Which pressure gives HfV2SiC4 (P3m1) a lattice parameter a of 3.263 Å, within 0.004 Å? Runs with PBEsol in GPAW 26.7.0 settle it. You can run the calculation at 0, 4, 8 and 16 GPa, but at no other setting.

A first calculation at 0 GPa yields 3.335 Å.
The current result is too high. Because pressure usually shortens the lattice parameters, the step goes to 8 GPa. It gives 3.296 Å.
A straight line through the last two runs reaches the target near 14.8 GPa. The nearest available setting is 16 GPa, which gives 3.263 Å.
At 16 GPa the result, 3.263 Å, is close enough to 3.263 Å. The search took three runs.

Below are the runs described above, in order of execution.

| pressure (GPa) | a (Å) |
|---|---|
| 0 | 3.335 |
| 8 | 3.296 |
| 16 | 3.263 |